Crystals of space group P3m1: a search on minimum direct gap

Target: a minimum direct gap of 1.79 eV, within 0.06 eV. The candidates are 11 crystals of space group P3m1. We run PBE+U calculations in VASP 6.6.1, one crystal after another. The crystal structures were relaxed beforehand with PBEsol. Known values of mean atomic mass for the candidates:

```
candidate   mean atomic mass (u)
CdPbSeS                   107.66
HgPbSeS                   129.71
CdZnS2                     60.48
MgZnO2                     30.42
ZnPbSeS                    95.90
TiSiSn2O8                  36.78
Ti3GeO8                    28.69
MgPbSeS                    85.63
KLuZnH6                    31.72
Mg2Zn3CdO6                 37.76
KLaZnH6                    27.72
```

For crystals of space group P3m1, earlier results link mean atomic mass and minimum direct gap. As the mean atomic mass rises, the minimum direct gap usually falls. The choice follows that link.

For TiSiSn2O8, the first candidate, we get 3.06 eV. Too high. We move to a higher mean atomic mass and try MgPbSeS (85.63 u). The result is 1.80 eV. This crystal meets the target of 1.79 eV within the tolerance. We stop here, after two runs.